We look for the biaxial strain in the (10-10) plane that brings the mean nearest-neighbour distance of GaAs (wurtzite) to 2.464 Å (tolerance 0.001 Å), calculating with PBEsol in GPAW. Runs are only possible at the settings -2, -1, 0, +1 and +2 %.

At 0 %, the calculation gives 2.461 Å. The current result is too low, and stretching a crystal usually moves its atoms apart. The search therefore moves to +1 % and obtains 2.464 Å. That is close enough to the target of 2.464 Å, and no further runs are needed.